**Adjustment of thickness of a film with (110) faces for a prescribed electron affinity of InP (zinc blende)**

The thickness of a film with (110) faces at which the electron affinity of InP (zinc blende) comes to 4.067 eV, within 0.030 eV, is sought. Calculations were performed with LDA in GPAW 26.7.0. The structures used here were obtained beforehand by relaxation with PBEsol. No settings other than 4.2, 8.3, 12.5 and 16.6 Å were considered in the calculations.

At 4.2 Å, the first run yields 3.773 eV. A value that was too low was obtained in the first run, which used one of the two extreme settings. The remaining candidates all lay on one side, and 8.3 Å was taken next. The result was 4.075 eV. The deviation from the target is within the tolerance. The search was therefore closed.